### Searching crystals that contain silicon for a target mean nearest-neighbour distance

Using PBEsol in VASP 6.6.1, we calculate the mean nearest-neighbour distance of 13 crystals that contain silicon one at a time until one lies within 0.030 Å of 2.637 Å.

Each candidate's mean atomic mass is already available. The table lists it.

\begin{tabular}{lrr}
\hline
candidate & structure & mean atomic mass (u) \\
\hline
Mg2Cd2SiGeO8 & Imm2 & 36 \\
Si4Sn5C7 & P3m1 & 49 \\
Co2PtRuSi8 & P2/m & 53 \\
CdSiSb2 & I-42d & 96 \\
MgGa2SiAs4 & Aem2 & 61 \\
ZrHfSi2Ge4O16 & C2/m & 36 \\
ZrSiGeSnO8 & I-4m2 & 37 \\
ScZrHf2Si2Ge2 & Pm & 87 \\
Ti3TaSi4Ge4 & C2 & 61 \\
CoPdSi2 & P4mm & 55 \\
ZrHf2Si3N8 & P1 & 46 \\
TiNiSi & half-Heusler & 45 \\
Ti2ZnCuSi4 & P-4m2 & 42 \\
\hline
\end{tabular}

Earlier results for crystals that contain silicon suggest a rule. Those with a higher mean atomic mass mostly show a larger mean nearest-neighbour distance, and this steers the choice.

We start with Ti2ZnCuSi4 and obtain a mean nearest-neighbour distance of 2.519 Å. We need a higher value and therefore a higher mean atomic mass. The next candidate, ZrHf2Si3N8 (46 u), yields 1.805 Å. The result for ZrHf2Si3N8 moved away from the target, against the rule of thumb. The mean atomic mass is therefore not all that counts, and the search goes on. Since the value is below the target, the next choice is ScZrHf2Si2Ge2, whose mean atomic mass is higher at 87 u. The result is 2.611 Å. The result matches the target of 2.637 Å, so this is the crystal sought. The search ends after three runs.